**Setting biaxial strain in its plane so that CrPS4 (single layer) has the wanted ionisation energy**

Question: at which biaxial strain in its plane does the ionisation energy of CrPS4 (single layer) reach 5.71 eV, within 0.01 eV? Answered with PBEsol calculations in GPAW 26.7.0. The available settings are -1, -0.5, 0, +0.5 and +1 %, and no runs can be made at other values.

Starting at -0.5 %, the result is 5.62 eV. Too low. One run does not show which way to go, so a second run is made at 0 %: 5.65 eV.

The last two points put the target near +1.00 % on a straight line. Run at +1 %, the nearest available, gives 5.71 eV. This meets the target within the tolerance, and no further runs are needed.